The target is a density of 5.44 g/cm³ for ZnCdTeSe (Pmm2), with a tolerance of 0.01 g/cm³, and the setting to be varied is the biaxial strain in the (100) plane. The calculations are done with PBE in VASP. For this question, the available settings are -2.4, -1.6, -0.8 and 0 %. Runs at any setting in between cannot be made.

The first calculation, at 0 %, gives 5.39 g/cm³.

So far the value is too low. Since stretching a crystal usually lowers its density, the next setting should lie on the side that corrects this, and -0.8 % was chosen. It gave 5.44 g/cm³.

This is within the tolerance, and the search ends here after two runs.